### Choosing one of the crystals that contain oxygen by its band gap

The question here was which of the 12 crystals that contain oxygen reaches a band gap of 6.6 eV to within 0.2 eV. I used HSE06 in VASP 6.6.1 and calculated the candidates one after the other. Before these calculations, I had relaxed the crystal structures with PBEsol. The table below lists the mean atomic mass of each candidate, which was already known.

| candidate | mean atomic mass (u) |
|---|---|
| LaScFeBiO6 (R3) | 54 |
| YAl2InO6 (P-3m1) | 35 |
| Cd2SO (P-4m2) | 68 |
| Ti3SnO8 (R-3) | 33 |
| MgHgO2 (P-4m2) | 64 |
| ScAlO3 (Pnma) | 24 |
| NaLi3V4O12 (C2) | 22 |
| AlInO3 (Cc) | 38 |
| HgO (wurtzite) | 108 |
| Ba2CuBrO2 (R-3m) | 75 |
| TaSbO5 (Pmmm) | 55 |
| AlPO4 (C222_1) | 20 |

For crystals that contain oxygen, earlier results suggest that the band gap is mostly smaller when the mean atomic mass is higher. I used this rule to pick candidates. For AlPO4, the first candidate, I got a band gap of 7.4 eV. This was too high, so I chose a crystal with a higher mean atomic mass next: YAl2InO6, whose mean atomic mass is 35 u. It gave 4.3 eV. A straight line through the last two results puts the target at a mean atomic mass of about 24 u. Of the candidates left, ScAlO3 (24 u) comes nearest, and it gave 6.6 eV. I took this crystal as the answer, having made three runs.